**Search among selenium vacancies in crystals that contain selenium for a given defect formation energy**

Using PBE+D3(BJ) in VASP, candidates from 11 selenium vacancies in crystals that contain selenium are calculated one after another until one has a defect formation energy of 1.5 eV, within 0.1 eV. Known maximum shift of a host atom of the candidates, from earlier calculations, is listed below.

<table>
<tr><th>candidate</th><th>crystal structure</th><th>defect</th><th>max. shift of a host atom (Å)</th></tr>
<tr><td>MoSeS</td><td>P-3m1</td><td>Se vacancy, cell of 23 atoms</td><td>0.0</td></tr>
<tr><td>Nb2Mo2Te3Se5</td><td>Pm</td><td>Se vacancy (site 5 of 5), cell of 23 atoms</td><td>0.2</td></tr>
<tr><td>Sb4Te3Se3</td><td>Pm</td><td>Se vacancy (site 5 of 6), cell of 39 atoms</td><td>0.3</td></tr>
<tr><td>Hf2TeSe2S</td><td>P3m1</td><td>Se vacancy (site 2 of 2), cell of 23 atoms</td><td>0.0</td></tr>
<tr><td>Pt4Se5S3</td><td>P3m1</td><td>Se vacancy (site 2 of 5), cell of 35 atoms</td><td>0.1</td></tr>
<tr><td>HfSe2</td><td>CdI2 type</td><td>Se vacancy, +1.5% biaxial strain in the (0001) plane, cell of 26 atoms</td><td>0.3</td></tr>
<tr><td>W3MoSe7S</td><td>P3m1</td><td>Se vacancy (site 2 of 7), cell of 35 atoms</td><td>0.1</td></tr>
<tr><td>BiSb3Te3Se3</td><td>R3m</td><td>Se vacancy (site 2 of 3), cell of 29 atoms</td><td>0.1</td></tr>
<tr><td>In4Se3S</td><td>P3m1</td><td>Se vacancy (site 2 of 3), cell of 31 atoms</td><td>0.3</td></tr>
<tr><td>BiSbSe2</td><td>P3m1</td><td>Se vacancy (site 4 of 6), cell of 35 atoms</td><td>0.2</td></tr>
<tr><td>WSe2</td><td>P6_3/mmc</td><td>Se vacancy, +0.8% biaxial strain in the (0001) plane, cell of 23 atoms</td><td>0.1</td></tr>
</table>

Earlier results for selenium vacancies in crystals that contain selenium show that those with a larger maximum shift of a host atom mostly have a lower defect formation energy. This guides the choice here. First: the Se vacancy in WSe2, with a defect formation energy of 3.3 eV. The result exceeds the target, so the search moves to a larger maximum shift of a host atom: the Se vacancy in Sb4Te3Se3 (0.3 Å) yields 1.6 eV. This is the crystal the search was for, and no further candidate is checked.